Which biaxial strain in the (110) plane gives SrTa2PbO6 (P4/mmm) a mean nearest-neighbour distance of 2.1769 Å, within 0.0003 Å? Each run is a PET-OMAD-S calculation in UPET. Runs are limited to -0.75, 0, +0.75 and +1.5 %.

The first run, at 0 %, gives 2.1733 Å.

So far the result is too low. Because stretching a crystal usually moves its atoms apart, the search moves to +0.75 %. The result there is 2.1768 Å. That lies close enough to the target of 2.1769 Å, and the search stops here after two runs.